# Searching among films that contain oxygen for a target electron affinity

To find a crystal with an electron affinity of 4.344 eV, within 0.100 eV, among 14 films that contain oxygen, the candidates are calculated successively with HSE06 in the unnamed code. The crystal structures had been relaxed beforehand with PBEsol. For each candidate, the band gap has been determined in earlier calculations. These values are collected below.

| candidate | crystal structure | film | band gap (eV) |
|---|---|---|---|
| Y2O3(100) | C2/m | 18.2 Å | 4.8 |
| Ti2SeO3(001) | – | 9 Å, Se at the surface | 2.7 |
| Ba2Cu2O3(100) | – | 13 Å, Ba at the surface | 3.3 |
| LuGaO3(001) | C2/m | 17.9 Å | 3.3 |
| GdNbO4(001) | I4_1/a | 5.5 Å | 5.7 |
| MgPbO3(11-20) | R3c | 5.4 Å | 2.0 |
| Gd2O3(11-20) | P-3m1 | 5.6 Å | 3.0 |
| Sr2SO3(100) | – | 10 Å, S at the surface | 3.2 |
| TiO2(001) | I4_1/amd | 14.3 Å | 2.8 |
| Ba3Sc2O6(101) | I4/mmm | 12.1 Å | 4.0 |
| Zr2Ge4SeO11(10-11) | – | 12 Å, Se at the surface | 3.5 |
| ZrGe2O6(10-11) | – | 12 Å, O at the surface | 5.0 |
| SrCaTi2O6(100) | I-42m | 5.4 Å | 4.9 |
| La2MgHfSO5(11-20) | – | 11 Å, S at the surface | 4.2 |

In earlier results for films that contain oxygen, the band gap and the electron affinity mostly move in opposite directions, those with a larger band gap having a smaller electron affinity. This serves as a guide to the choice.

1. For ZrGe2O6(10-11), the first candidate, the calculation yields 3.301 eV.
2. The result lies below the target. A candidate with a smaller band gap is therefore selected, namely La2MgHfSO5(11-20), at 4.2 eV, and its calculation yields 3.479 eV.
3. This result is too low, so a crystal with a smaller band gap is taken next: Zr2Ge4SeO11(10-11), with a band gap of 3.5 eV. It gives 3.307 eV.
4. The outcome for Zr2Ge4SeO11(10-11) runs against the guiding tendency and takes the value further from the target. The band gap is therefore an imperfect guide, and the search goes on. Being too low, this value points to a crystal with a smaller band gap. TiO2(001), with 2.8 eV, is calculated next and gives 4.307 eV.

This crystal thus satisfies the criterion, and the search ends here.